Which strain along [0001] under uniaxial stress gives HfNbO4 (R-3m) the mean nearest-neighbour distance we want?

Calculations with PBE, run in VASP 6.6.1, are used here to find the strain along [0001] under uniaxial stress that brings the mean nearest-neighbour distance of HfNbO4 (R-3m) to 2.168 Å within 0.001 Å. Here the choice is restricted: a run can be set up at 0, +1.2, +2.4 and +3.6 %, but nowhere else.

A first calculation is made at 0 %. It returns 2.177 Å.

With the first run at a limit of the range and its value too high, the remaining candidates all lie on one side. Trying +1.2 % next gives 2.174 Å.

By a linear estimate from the last two runs, the target lies near +3.6 %. The run at +3.6 %, the nearest setting available, gives 2.168 Å.

With that, the target of 2.168 Å is met within the tolerance after three runs.

Here are all of those runs side by side, in the order in which they were carried out.

```
strain (%),mean nearest-neighbour distance (Å)
0,2.177
1.2,2.174
3.6,2.168
```